This section determines the strain along [0001] under uniaxial stress for which GaAlAs2 (R3m) attains a density of 4.43 g/cm³, to within 0.01 g/cm³, using GFN1-xTB calculations in tblite 0.8.0. The calculations are possible at the settings 0, +1.2, +2.4 and +3.6 % and at no others.

The initial run is made at 0 % and gives 4.49 g/cm³.

So far the value is too high. Since stretching a crystal usually lowers its density, the next setting should lie on the side that corrects this, and +2.4 % was chosen. It gave 4.43 g/cm³.

The value now agrees with the target of 4.43 g/cm³ within the tolerance, and the search is complete after two runs.